# Matching a wanted minimum optical phonon frequency within a set of crystals with the wurtzite structure

The task is to find, among 8 crystals with the wurtzite structure, one whose minimum optical phonon frequency is 149 cm⁻¹, within 4 cm⁻¹. Candidates are calculated one after another with HSE06 in VASP.

The candidates and their volume per atom, as found in earlier calculations, are these:

| candidate | volume per atom (Å³) |
|---|---|
| CdS | 25.561 |
| BP | 11.535 |
| ZnO | 12.035 |
| MgTe | 33.684 |
| ZnTe | 28.986 |
| CdSe | 29.035 |
| CdTe | 35.347 |
| GaN | 11.375 |

We choose candidates with one rule in mind: in earlier results for crystals with the wurtzite structure, those with a larger volume per atom mostly had a lower minimum optical phonon frequency.

The calculation for CdS, our first candidate, gives a minimum optical phonon frequency of 48 cm⁻¹. That's too low, so next is a crystal with a smaller volume per atom: GaN, at 11.375 Å³. It gives 147 cm⁻¹. The value is within the tolerance, so the search ends with this crystal after two runs.